We seek the pressure at which Na3ScI6 (Fm-3m) has a minimum direct gap of 2.11 eV, within 0.01 eV. The answer comes from PBE calculations in Quantum ESPRESSO. Only the settings 0, 1.5, 3, 4.5 and 6 GPa are available for runs.

A first run at 0 GPa gives 2.17 eV.

The search started from an extreme setting. That run gave a value that was too high. All remaining settings therefore lie on one side. The next choice was 3 GPa, which gave 2.11 eV. The run at 3 GPa gives 2.11 eV, close enough to 2.11 eV. In total, two runs were needed.